At which pressure does the lattice parameter c of Cs2NaLaCl6 (P4/mmm) come to 5.5370 Å? The answer is found by calculations with MACE-MPA-0 in MACE. A deviation of up to 0.0200 Å is accepted. Only the settings 0, 2, 4, 6 and 8 GPa are available for runs.

At 0 GPa, the first run gives 5.6745 Å. The value so far is too high. Since pressure usually shortens the lattice parameters, the next setting is taken from the side this points to. That setting is 4 GPa. It gives 5.4278 Å. A straight line through the last two runs reaches the target at about 2.2 GPa. The nearest available setting is 2 GPa. The run at 2 GPa gives 5.5397 Å. This meets the tolerance. The workflow ends the search.